### V2O3 (R-3c): strain along [1-100] under uniaxial stress required for a given uniaxial stress

Calculations with PBE in the unnamed plane-wave code are used to find the strain along [1-100] under uniaxial stress at which the uniaxial stress of V2O3 (R-3c) equals -1.62 GPa to within 0.40 GPa. Only -2, -1, +1 and +2 % are available as settings for the runs.

Run 1 at +1 %: 1.92 GPa. Status: the value is too high. It is known that more stretching needs more tensile stress. Setting -1 % lies on the side this indicates, and its result is -1.82 GPa. This is within tolerance of the target, and the search ends. An interpolation between the runs places exactly -1.62 GPa at about -0.89 %.